The question here is at which strain along [0001] under uniaxial stress the transverse strain of SiC (wurtzite) reaches −0.242 %, to within 0.030 %. We answer it with Vashishta calculations in LAMMPS 22 Jul 2025. Keep in mind that the search is limited to the settings -1, -0.5, +0.5 and +1 %, because runs can only be carried out at these.

At +0.5 %, the starting point, the calculation yields −0.123 %. The result so far is too high. Since a crystal that is stretched in one direction usually shrinks across it, the next setting should lie on the side that corrects this, so we ran +1 %, which gave −0.254 %. This result meets the target within the tolerance, so we stopped the search at this point.